This page records a search among 10 crystals of space group P-3m1 for a maximum zone-centre phonon frequency without LO shift of 701.30 cm⁻¹ (tolerance 20.00 cm⁻¹). Each candidate was calculated individually with r2SCAN as implemented in the unnamed plane-wave code. The volume per atom of each candidate is known from earlier calculations and is listed in the table below.

```
candidate   volume per atom (Å³)
Li2MnN2                      8.3
Al3Cu2                      14.5
LaSi2Ge2                    21.7
In3Cu2                      19.3
CuPdSn2                     19.3
BaSr2Ti3O9                  12.2
Ga3Cu2                      14.9
W2Mo                        15.8
ScAlCu2O4                   11.3
Cs3Bi2Br9                   39.7
```

In earlier results for crystals of space group P-3m1, crystals with a larger volume per atom have mostly shown a lower maximum zone-centre phonon frequency without LO shift. This observation is used to choose among the candidates. Starting with Ga3Cu2, the result is 232.20 cm⁻¹. The value lies below the target. Li2MnN2, whose volume per atom is smaller at 8.3 Å³, is therefore calculated next and gives 688.06 cm⁻¹. Since the value is within the tolerance, this crystal is identified as the one sought, and no further candidates need to be examined.